The aim is to find the number of layers at which the band gap of HfS2 (CdI2 type) reaches 2.028 eV, within 0.020 eV. This is determined by a series of GLLB-SC calculations in GPAW 26.7.0. Structural relaxation was carried out beforehand with a different method, PBE+D3(BJ). Within this study, a crystal can be evaluated at 1, 2, 3 and 5 layers only.

At 1 layer, the initial calculation yields 2.330 eV. The first run lay at the limit of the available settings, and its value is too high. Of the settings left, 3 layers is taken next. The result is 2.165 eV. The previous step went the right way without going far enough. A run at 5 layers, beyond it, yields 2.014 eV. This agrees with the target of 2.028 eV within the tolerance, and the search ends after three runs.